The runs below search for the biaxial strain in the plane normal to [001] that gives HgI2 (2H-MoS2 type) a pressure of 0.45 GPa, allowing 0.03 GPa either way. They were done with PBE+D3(BJ) in the unnamed plane-wave code. The data set contains runs for -1.14, -0.82, +3.37 and +3.47 %, and for no other settings.

At +3.37 %, the first calculation gives -1.26 GPa.
So far the value is too low. It is known that stretching a crystal lowers the pressure in it. This points to -0.82 % as the next setting, and the run there gives 0.37 GPa.
Following a straight line through the two most recent runs, the target would be met at roughly -1.03 %. At -1.14 %, the nearest setting, the result is 0.52 GPa.
The results for -1.14 % and -0.82 % bracket the target of 0.45 GPa. These are neighbouring settings, and neither gives a result inside the tolerance. The best available is -1.14 %, which gives 0.52 GPa. Drawing a straight line between the two results, the target would be reached at about -0.99 %.